### Screening crystals that contain iodine for a target Fermi velocity

Sequential vdW-DF-cx calculations in SIESTA are used to identify, among 8 crystals that contain iodine, a crystal with a Fermi velocity of 0.9 ×10⁵ m/s within 0.1 ×10⁵ m/s. Previously calculated mean nearest-neighbour distances for all candidates are as follows.

| candidate | mean nearest-neighbour distance (Å) |
|---|---|
| FeI2 (CdI2 type) | 2.81 |
| BiI2 (I4/mmm) | 3.38 |
| Co2PI (P-6m2) | 2.41 |
| CoI2 (CdI2 type) | 2.67 |
| YI (P-3m1) | 3.10 |
| SbI2 (I4/mmm) | 3.33 |
| LaI2 (I4/mmm) | 3.35 |
| Ni2PI (P-6m2) | 2.44 |

For crystals that contain iodine, a higher Fermi velocity is mostly found together with a larger mean nearest-neighbour distance, according to earlier results. Candidates are chosen accordingly.

Starting with YI, the Fermi velocity is 2.1 ×10⁵ m/s.

The next candidate, FeI2, has a smaller mean nearest-neighbour distance of 2.81 Å, chosen because the last result was too high. Its result is 1.0 ×10⁵ m/s.

This is the crystal that was sought, and the search ends.